# Finding the biaxial strain in the (0001) plane that gives HfTiSi2C4 (P3m1) a chosen minimum direct gap

The question here is at which biaxial strain in the (0001) plane the minimum direct gap of HfTiSi2C4 (P3m1) reaches 2.244 eV, to within 0.010 eV. We answer it with B3LYP calculations in VASP 6.6.1. Before these calculations, the structures had been relaxed with another method, PBE. The calculations can only be run at the following settings: -3, -1.5, 0, +1.5 and +3 %.

Our first calculation is at 0 %. The result is 2.363 eV. That is higher than we want. One run alone does not show which way the setting should change, so a second run follows at +1.5 %, giving 2.427 eV. A straight line through the last two runs reaches the target at about -2.8 %. The nearest available setting is -3 %, which gives 2.239 eV. The value is within the tolerance, which completes the search after three runs.

For reference, all of these runs are collected in the following table, in the order they were carried out.

| strain (%) | minimum direct gap (eV) |
|---|---|
| 0 | 2.363 |
| 1.5 | 2.427 |
| -3 | 2.239 |